Locating a target effective hole mass among crystals of three elements

Which of 13 crystals of three elements reaches an effective hole mass of 0.83 mₑ, within 0.06 mₑ? Each candidate is calculated in turn with PBEsol in VASP 6.6.1.

The following table gives, for each candidate, the minimum direct gap obtained in earlier calculations.

```
candidate  structure  minimum direct gap (eV)
SbPS4            I-4                     0.86
MgZrO3          Pnma                     4.03
BeSnO2         I-42d                     0.80
Al4GaP5           Cm                     1.93
Ba2AuP       Heusler                     0.79
Ga4InN5         Immm                     0.76
Sc3In2N5         R3m                     1.06
Mg2AsN3       Cmc2_1                     2.73
CsCu2Cl3        Cmcm                     1.94
HfGeO4        P2_1/c                     2.61
La2Ti2O7       Fd-3m                     2.87
HfSiO4          R-3m                     1.68
LaNbO4          Cmmm                     2.41
```

Since earlier results for crystals of three elements mostly pair a larger minimum direct gap with a larger effective hole mass, the search is steered accordingly.

The search starts with La2Ti2O7, which gives 0.65 mₑ. The result is too low, which points to a larger minimum direct gap. The next candidate is therefore MgZrO3, with a minimum direct gap of 4.03 eV, and it gives 0.86 mₑ. This crystal is therefore the one sought, found after two runs.